Which of these 15 crystals that contain selenium has a density of 5.879 g/cm³, within 0.200 g/cm³? We calculate the density one candidate at a time, using PBE+D3(BJ) in VASP 6.6.1. The mean atomic mass of each candidate is already known:

| candidate | mean atomic mass (u) |
|---|---|
| H2SeBr (P4/mmm) | 40.2 |
| GeSe (Pnma) | 75.8 |
| CaSe (rock salt) | 59.5 |
| NaSe4 (Pmmm) | 67.8 |
| WSe2 (R-3m) | 113.9 |
| PbSe (Cmcm) | 143.1 |
| BiSe (rock salt) | 144.0 |
| WSe2 (C2) | 113.9 |
| Sn4Se3S (P2_1) | 93.0 |
| H2Se (CdI2 type) | 27.0 |
| SnSe2 (CdI2 type) | 92.2 |
| Sn3Se (Cu3Au type) | 108.8 |
| PtSe2 (R-3m) | 117.7 |
| InSe (R3m) | 96.9 |
| SnSe (rock salt) | 98.8 |

Guide for the choice: among crystals that contain selenium, a higher mean atomic mass has mostly come with a higher density in earlier results.

1. First candidate: SnSe. Its density is 6.147 g/cm³.
2. The result is above target. We move to a lower mean atomic mass and pick Sn4Se3S (93.0 u). Result: 5.929 g/cm³.

This is the crystal in question, and the search is done.